How the shear strain between [110] and [001] must be set to reach the wanted mean nearest-neighbour distance in W (bcc)

Which shear strain between [110] and [001] gives W (bcc) a mean nearest-neighbour distance of 2.67 Å, within 0.01 Å? Runs with PBEsol in the unnamed code settle this. The available settings are 0, +2.25, +4.5 and +6.75 %. Runs cannot be performed anywhere else.

We start at 0 % and obtain 2.73 Å. The first run, at the outermost setting, gave a value that is too high. With that, the search can only move in one direction. Next comes +2.25 %, with a result of 2.70 Å.

A straight line through the two latest results meets the target near +4.5 %, so the next run is at +4.5 %: 2.67 Å. This falls within the tolerance, which ends the search.